## Screening crystals of three elements for a target minimum direct gap

Which of 9 crystals of three elements has a minimum direct gap of 2.2 eV, within 0.1 eV? To answer this, the minimum direct gap of one candidate after another is calculated with PW91 in SIESTA 5.4.2. The calculations start from structures that had previously been relaxed with PBE.

The following table lists the candidates together with their known mean atomic mass.

```
candidate,mean atomic mass (u)
MgZnO2 (Cm),30.4
Ga2HgS4 (I-4),66.9
Ta2Zn2O7 (C2/m),55.0
In3BiO6 (R3),64.9
NaLiC2 (C2),13.5
AlGa2As3 (Imm2),65.2
LaAlO3 (I4/mcm),42.8
AlAsO3 (R3m),30.0
ZrTi3O8 (C222),30.2
```

Among crystals of three elements, a higher mean atomic mass has mostly gone together with a smaller minimum direct gap in earlier results, and the search uses this as a guide.

1. Starting with MgZnO2, we obtain 2.0 eV.
2. The value is below the target. The next candidate therefore has a lower mean atomic mass: AlAsO3, at 30.0 u, gives 4.5 eV.
3. As the result exceeds the target, we turn to a crystal with a higher mean atomic mass, namely ZrTi3O8 (30.2 u), which yields 2.2 eV.

This is the crystal the search was looking for, so no further candidates need to be checked.